# Identifying a crystal with a given minimum direct gap among crystals that contain selenium

Using r2SCAN+D3(BJ) in GPAW, we calculate the minimum direct gap of 10 crystals that contain selenium one by one until a value of 2.1 eV, within 0.1 eV, is found. All structures used here were relaxed beforehand with PBE+D3(BJ). Each candidate's mean atomic mass is available beforehand and is shown below.

```
candidate    structure  mean atomic mass (u)
In4SeS3           P3m1                 79.30
Al2SeS           P-3m1                 41.25
Bi2Se2O         P4/nmm                118.38
Al2SeS          P2_1/m                 41.25
Bi2TeSe2          R-3m                140.70
Ga3Se3N          P-62m                 65.73
In4Se3S             Pm                 91.03
GaInTeSe         P-6m2                 97.78
SiSe2             Ibam                 62.01
Ga4In4Se5S3       P3m1                 76.83
```

In crystals that contain selenium, as earlier results show, those with a higher mean atomic mass mostly have a smaller minimum direct gap. The search is directed accordingly.

A first calculation for In4SeS3 yields 1.1 eV. Since the result is too low, the next candidate should have a lower mean atomic mass. We choose Al2SeS (P-3m1), with 41.25 u, and obtain 2.7 eV. The last two results define a straight line that reaches the target at a mean atomic mass of about 55.52 u. The nearest candidate still available is SiSe2, with 62.01 u, and its result is 2.1 eV. This value agrees with the target of 2.1 eV within the tolerance, so this crystal is the one looked for.